A crystal with the chosen maximum zone-centre phonon frequency without LO shift among crystals that contain indium

I am looking for a crystal among 13 crystals that contain indium whose maximum zone-centre phonon frequency without LO shift is 319 cm⁻¹, within 30 cm⁻¹. Each candidate is calculated in turn with MACE-MPA-0 in MACE. The mean nearest-neighbour distance of each candidate is known from earlier calculations and is listed below.

```
candidate,mean nearest-neighbour distance (Å)
Ga2InAs3 (Imm2),2.520
InCu7O4 (P2/m),1.900
YGa2InN4 (I-4m2),2.073
LiInO2 (P6_3/mmc),1.904
Sr2InPO6 (P4/mmm),2.037
Sc3InO6 (R-3),2.087
AlInO3 (R-3),1.950
Al3Ga2InAs6 (Pm),2.488
In2Cd3SiO8 (Cm),2.017
AlIn2As2N (P3m1),2.342
GaInCu2O4 (C2/m),1.921
In2AsP (R-3m),2.791
MgIn2SiO6 (P-6m2),1.929
```

For crystals that contain indium, those whose mean nearest-neighbour distance is larger have mostly had a maximum zone-centre phonon frequency without LO shift that is lower, according to earlier results. That guides which candidate comes next.

The calculation for MgIn2SiO6, the first candidate, gives 992 cm⁻¹.

That is too high, so the next candidate should have a larger mean nearest-neighbour distance: In2AsP, with 2.791 Å. It gives 187 cm⁻¹.

The result is below the target. I turn to a crystal with a smaller mean nearest-neighbour distance, Ga2InAs3 (2.520 Å), which gives 243 cm⁻¹.

A straight line through the last two results puts the target at a mean nearest-neighbour distance of about 2.152 Å. Of those left, Sc3InO6 comes nearest (2.087 Å). It gives 667 cm⁻¹.

A linear estimate from the last two results gives a mean nearest-neighbour distance of about 2.442 Å. The closest remaining candidate is Al3Ga2InAs6 (2.488 Å). Its result is 340 cm⁻¹.

This is the crystal that was looked for, so the search ends here.